The aim is the pressure at which NaCl (rock salt) has a density of 2.37 g/cm³ (tolerance 0.02 g/cm³). Runs were done with r2SCAN in VASP 6.6.1. There are no runs outside 0, 2, 4 and 6 GPa, so intermediate settings cannot be checked.

I began at 0 GPa and got 2.24 g/cm³. Current result: too low. Pressure raises the density, so the correction points one way, and 4 GPa is the next run. It gives 2.48 g/cm³.

A straight-line estimate through the last two runs gives about 2.2 GPa. Running the nearest setting, 2 GPa, yields 2.37 g/cm³. This meets the target within the tolerance. Total: three runs.